Among 12 crystals that contain oxygen, I look for one whose minimum direct gap is 2.0 eV within 0.2 eV. Each candidate gets its own G0W0@PBE calculation in VASP. The crystal structures used here had been relaxed beforehand with r2SCAN+D3(BJ). Below, each candidate is listed with its mean atomic mass, which I already have.

| candidate | structure | mean atomic mass (u) |
|---|---|---|
| AgNO2 | Imm2 | 38.47 |
| H2O | P4_2nm | 6.00 |
| AgCNO | P2_1/m | 37.47 |
| MgTiO3 | P4mm | 24.03 |
| TeH2O3 | P1 | 29.60 |
| MgZrO3 | P4mm | 32.71 |
| MgSn5O6 | Pm | 59.49 |
| ScHO2 | R-3m | 19.49 |
| LiHO | P4/nmm | 7.98 |
| H2SeO3 | P1 | 21.50 |
| CrO3 | Ama2 | 25.00 |
| MgSnO3 | P4mm | 38.20 |

In earlier results for crystals that contain oxygen, the minimum direct gap mostly went down when the mean atomic mass went up. This guides the search. First I calculate AgNO2 and get 3.6 eV. The result is above the target. Next is MgSn5O6, with a higher mean atomic mass of 59.49 u, which gives 2.0 eV. The result lies within the tolerance, so this crystal is the one sought.